## Screening crystals that contain gallium by longitudinal speed of sound

The task: find one of 11 crystals that contain gallium whose longitudinal speed of sound is 6.44 km/s, within 0.20 km/s. We calculate candidates one by one with SevenNet-0 in SevenNet 0.13.0. The mean atomic mass needs no new calculation. The table shows it for each candidate.

\begin{tabular}{lrr}
\hline
candidate & structure & mean atomic mass (u) \\
\hline
ScGaO3 & C2/m & 32.5 \\
AlGa3InN5 & Imm2 & 42.1 \\
Ga2Ni2Sn & P4/mbm & 75.1 \\
Ga3InSb2As2 & Pm & 89.7 \\
Ga2FeCo & Pmc2\_1 & 63.6 \\
ScAlGa2O6 & R3 & 30.7 \\
GdY3Ga4O12 & Pm & 44.7 \\
GaIn5As2N4 & P31m & 70.8 \\
ScGaO3 & R32 & 32.5 \\
Sc3GaInN5 & R3m & 38.9 \\
Ga2SbAs & P-4m2 & 84.0 \\
\hline
\end{tabular}

For crystals that contain gallium, earlier results link the two properties: when the mean atomic mass is higher, the longitudinal speed of sound is mostly lower. We choose candidates with this in mind.

Sc3GaInN5 goes first. It gives 7.00 km/s. Above the target. Next comes GdY3Ga4O12, with a higher mean atomic mass of 44.7 u. It gives 6.40 km/s. This crystal meets the target. No further calculation is needed.